Which of 9 crystals that contain aluminium has a minimum direct gap of 0.810 eV, within 0.050 eV? Calculations with AM05 in Elk answer this, one candidate at a time. The geometries on which these values rest were obtained earlier by relaxation with r2SCAN.

Each candidate's mean atomic mass is known beforehand, as the following table shows.

| candidate | structure | mean atomic mass (u) |
|---|---|---|
| AlP | wurtzite | 29.0 |
| Al3SbAs2 | P3m1 | 58.8 |
| AlInAsP | P3m1 | 61.9 |
| AlAs | zinc blende | 51.0 |
| AlGa2As3 | I-4m2 | 65.2 |
| AlGa2Sb3 | I-4m2 | 88.6 |
| AlAgSe2 | P-4m2 | 73.2 |
| Mg2AlAgSe4 | I-42m | 62.4 |
| AlAgTe2 | P-4m2 | 97.5 |

Earlier results for crystals that contain aluminium show that those with a higher mean atomic mass mostly have a smaller minimum direct gap. This guides the choice among the candidates.

The first candidate is AlGa2As3, whose minimum direct gap comes out as 0.875 eV.

To bring the result down, a crystal with a higher mean atomic mass is chosen, namely AlAgSe2 at 73.2 u, and it yields 0.782 eV.

This meets the target 0.810 eV within the tolerance, and the search among the crystals concludes after two runs.